Screening crystals that contain niobium for a target formation energy

Which of these 12 crystals that contain niobium has a formation energy of −1.5651 eV/atom, within 0.0600 eV/atom? The formation energy is calculated with PBE in GPAW, one candidate at a time.

Here is the mean nearest-neighbour distance for each candidate, taken from earlier calculations.

\begin{tabular}{lrr}
\hline
candidate & structure & mean nearest-neighbour distance (Å) \\
\hline
Nb5MoN6 & Amm2 & 2.19 \\
ZrHf2NbN4 & P2/m & 2.25 \\
TaNb3P4 & C2 & 2.54 \\
CaNb2Sn3O9 & P-3m1 & 2.10 \\
TaNbAs3P & Cm & 2.59 \\
NbC & P6\_3/mmc & 2.14 \\
TaNbP2 & P-6 & 2.45 \\
TaNbC & P3m1 & 2.20 \\
Na3NbO8 & I-42m & 1.76 \\
Nb3Sn & Pm-3n & 2.73 \\
HfNbO4 & Pc & 2.07 \\
NbV2Si6 & C222 & 2.51 \\
\hline
\end{tabular}

Since earlier results for crystals that contain niobium show a larger mean nearest-neighbour distance mostly going with a higher formation energy, the search follows that pattern when choosing candidates.

A first calculation for TaNb3P4 gives a formation energy of −1.0284 eV/atom. Too high. We move to a smaller mean nearest-neighbour distance and try TaNbP2 (2.45 Å), which gives −0.4519 eV/atom. TaNbP2 didn't behave as the rule of thumb suggests, and the result drifted from the target. Other factors besides the mean nearest-neighbour distance matter here, and we keep going. Since that is too high, we pick HfNbO4, whose mean nearest-neighbour distance is smaller at 2.07 Å. Its result is −2.9453 eV/atom. The last two results, joined by a straight line, point to a mean nearest-neighbour distance near 2.28 Å. Of the remaining crystals, ZrHf2NbN4 fits best (2.25 Å). Its result is −1.5413 eV/atom. This crystal is the one we were after, and the search ends.